Out of 9 crystals that contain arsenic we seek one whose density is 3.9 g/cm³ to within 0.1 g/cm³, computing the density for one candidate at a time with LDA in CP2K 2026.2. The table gives the known mean atomic mass of all candidates.

```
candidate   structure  mean atomic mass (u)
In3SbAsP         P3m1                  95.4
InBAs2           P3m1                  68.9
VCrAs2         Pmc2_1                  63.2
Al2InAs2N       I-4m2                  55.4
MgSi2GeAs4        I-4                  56.6
V2SiAs2S2       P-6m2                  49.1
In3SbAs2         P3m1                 102.7
BAs              Fmm2                  42.9
In4SbAs3         Amm2                 100.7
```

Earlier results for crystals that contain arsenic show that those with a higher mean atomic mass mostly have a higher density. This guides the choice of the next candidate.

In3SbAs2 is calculated first, and its density is 5.8 g/cm³. The value is too high, so the search turns to a lower mean atomic mass: VCrAs2, at 63.2 u, gives 7.6 g/cm³. The result for VCrAs2 moved away from the target, against the rule of thumb, so the mean atomic mass is not all that counts. The search continues. Since the value is too high, the next crystal should have a lower mean atomic mass. The choice is V2SiAs2S2, at 49.1 u, and it yields 4.9 g/cm³. From the last two points, a straight line suggests a mean atomic mass of about 43.9 u. Among those left, BAs is closest at 42.9 u. Its result is 3.9 g/cm³. The deviation is within the tolerance. The crystal sought has therefore been found after four runs.